### How biaxial strain in the (0001) plane controls the band gap of BN (wurtzite)

Calculations in VASP 6.6.1 with PBEsol are used here. They should find the biaxial strain in the (0001) plane at which BN (wurtzite) reaches a band gap of 4.95 eV, within 0.01 eV. The choice of settings is fixed. Calculations can be done at -2.25, -1.5, -0.75 and 0 %, and at no other values.

Run one is at −1.5 %. It yields 4.79 eV. Too low, then. With one run, the direction is not yet clear. We try −0.75 % next and get 4.87 eV. Draw a straight line through the last two results. It hits the target at about 0.00 %. We run the nearest setting, 0 %, and get 4.95 eV. This is within the tolerance. The search ends.

Here are the runs, in the order in which they were carried out.

```
strain (%)  band gap (eV)
−1.5                 4.79
−0.75                4.87
0                    4.95
```